At which pressure does the volume per atom of Ba2Hf2Te3Se3 (P-6m2) come to 29.80 Å³, within 0.20 Å³? Calculations with PBE in CP2K 2026.2 answer this. Only the settings 0, 1, 2, 3 and 4 GPa are available for this search.

The first run, at 3 GPa, gives 30.31 Å³. The current value is too high. It is known that pressure lowers the volume per atom. This points the search to 4 GPa, and the run there gives 29.69 Å³.

With this result inside the tolerance, the search concludes after two runs. The runs, interpolated, reach exactly 29.80 Å³ at about 3.82 GPa.